This memo tracks a search on Ga4AsP3 (Cm). The share of Ga replaced by Al is varied until the lattice parameter a is 12.9204 Å within 0.0030 Å. All runs use r2SCAN in the unnamed plane-wave code. Runs are possible at 0, 25, 50, 75 and 100 % only.

We begin at 100 % and get 12.9613 Å. Run one was made at an extreme setting and came out too high. That leaves settings on one side only. 75 % is next, with a result of 12.9479 Å. By a straight line through the last two results, the target lies at about 24 %. Closest setting: 25 %. It gives 12.9215 Å. The target was 12.9204 Å. This result is within the tolerance, so the search stops.